Finding the biaxial strain in the (0001) plane at which AlInSbN (R3m) has the required strain normal to the plane

For AlInSbN (R3m), the biaxial strain in the (0001) plane that gives a strain normal to the plane of −1.18 %, within 0.10 %, is sought here with LDA in SIESTA 5.4.2. The accessible settings are limited to -2, -1, +1 and +2 %, and no intermediate values can be run.

A first run at −2 % yields 1.51 %.

At this stage the value is too high. Given that a crystal that is stretched in a plane usually gets thinner across it, +1 % is the setting to try next, and it gives −0.64 %.

From a linear estimate through the last two runs, the target lies near +1.8 %. The run at +2 %, the closest available, gives −1.22 %.

Here the result falls within the tolerance, which concludes the search.